We sought the pressure at which the lattice parameter c of Co2PdRuSi8 (P4/mmm) reaches 11.56 Å to within 0.01 Å, using PET-OMAD-S calculations in UPET. Runs are available at 0, 2, 4 and 8 GPa and at no other settings.

At 0 GPa, the initial run gave a value of 11.60 Å. The value obtained so far was too high. Since pressure usually shortens the lattice parameters, the next run used 4 GPa, which gave 11.54 Å.

From a linear estimate through the last two runs, the target should be reached at roughly 2.7 GPa. At 2 GPa, the closest accessible setting, the value was 11.57 Å. With this value inside the tolerance, the search was concluded.

A complete record of these runs, given in the order in which they were performed, appears in the table below.

```
pressure (GPa)  c (Å)
0               11.60
4               11.54
2               11.57
```